Here I looked for the biaxial strain in the (110) plane that gives MoSi2 (I4/mmm) a strain normal to the plane of 0.561 %, allowing a deviation of 0.050 %. All runs used PBE in Quantum ESPRESSO. Since the calculations can only be done at -1.5, -0.75, +0.75 and +1.5 %, the question really comes down to which of these settings gets closest.

The first run, at -0.75 %, gives 0.261 %. The current result is too low, and a crystal that is stretched in a plane usually gets thinner across it. Putting those two together, the next setting to try was -1.5 %. It gave 0.529 %. This is close enough to the target of 0.561 %, and the search ends after two runs.